# Which pressure brings Zr2HfO6 (I4/mmm) to the wanted volume per atom

To find the pressure at which the volume per atom of Zr2HfO6 (I4/mmm) comes to 10.710 Å³ (within 0.010 Å³), I did a series of PBEsol calculations with Quantum ESPRESSO. Runs are possible at 0, 1.5, 3, 4.5 and 6 GPa and at no setting in between.

First I tried 0 GPa and got 10.770 Å³. With the current value too high, and given that pressure lowers the volume per atom, the sensible next step was 3 GPa. It produced 10.648 Å³. Drawing a straight line through the last two results puts the target near 1.5 GPa, so I went to the closest setting, 1.5 GPa, and got 10.708 Å³. This lands close enough to the target of 10.710 Å³, and the search ended after three runs.